### Selecting among crystals of three elements by mean nearest-neighbour distance

We seek, among 11 crystals of three elements, a crystal whose mean nearest-neighbour distance equals 2.5218 Å to within 0.0200 Å, calculating the mean nearest-neighbour distance of each candidate in turn with GPAW 26.7.0 using LDA. The following table records the mean atomic mass, already known for every candidate.

| candidate | mean atomic mass (u) |
|---|---|
| CaSnH4 (P-6m2) | 27.14 |
| TiCoSi (half-Heusler) | 44.96 |
| LaPbB12 (P4/mmm) | 33.99 |
| Si4GeSn (Imm2) | 50.61 |
| NiPdSn2 (Pmn2_1) | 100.63 |
| Cs2ZnS2 (Ibam) | 79.06 |
| AlInO3 (R32) | 37.96 |
| AlMo6Ge (Pm-3) | 84.41 |
| TaSnS4 (P-6m2) | 71.32 |
| ZnCdSe2 (P-4m2) | 83.93 |
| Ta3InC (Pm-3m) | 133.94 |

Since earlier results for crystals of three elements show that those with a higher mean atomic mass mostly have a larger mean nearest-neighbour distance, the mean atomic mass of each candidate offered a guide to where its mean nearest-neighbour distance would lie. Calculated first, Si4GeSn has a mean nearest-neighbour distance of 2.4062 Å. Too low a result leads next to TaSnS4, whose mean atomic mass of 71.32 u is higher, and the calculation gives 2.5109 Å. This crystal is therefore the one that was sought, and the search ended there.